This section finds the share of N replaced by C that gives TaNb4N5 (Amm2) a lattice parameter a of 2.881 Å. The tolerance is 0.002 Å. PET-MAD-S 1.6 calculations in UPET are used. Runs are possible only at 0, 40, 60, 80 and 100 %.

A first calculation at 100 % yields 2.844 Å. The search started at an end of the range. That result is too low. The remaining settings all lie on one side. We run 60 % next and obtain 2.872 Å. From a straight line through the last two points, the target lies at about 47 %. The run at 40 % gives 2.878 Å. The direction was right, the step too short. We continue to 0 % and get 2.882 Å. This lies within the tolerance. The search stops here, after four runs.

The full list of runs is given below, in run order.

| share replaced (%) | a (Å) |
|---|---|
| 100 | 2.844 |
| 60 | 2.872 |
| 40 | 2.878 |
| 0 | 2.882 |